A target minimum direct gap among crystals of space group I4_1/amd

Goal: among 10 crystals of space group I4_1/amd, one with a minimum direct gap of 1.47 eV, within 0.10 eV. The minimum direct gap is calculated per candidate with PBEsol in VASP 6.6.1.

The following table gives the formation energy of the candidates, taken from earlier calculations.

```
candidate	formation energy (eV/atom)
BaLi4N2	-0.4577
HfTiO4	-3.3117
YPO4	-3.1613
YSbO4	-2.3219
CsReS4	-0.5201
NaLaO2	-2.7472
AuCl	-0.1882
LiInS2	-0.8943
YAsO4	-2.4773
MgZnO2	-2.1106
```

For crystals of space group I4_1/amd, earlier results link a higher formation energy to a smaller minimum direct gap in most cases. The choice of candidates follows this rule.

1. We start with YAsO4 and obtain a minimum direct gap of 3.79 eV.
2. We need a lower value and therefore a higher formation energy. The next candidate, LiInS2 (−0.8943 eV/atom), yields 1.54 eV.

The result matches the target of 1.47 eV, so this is the crystal sought. The search ends after two runs.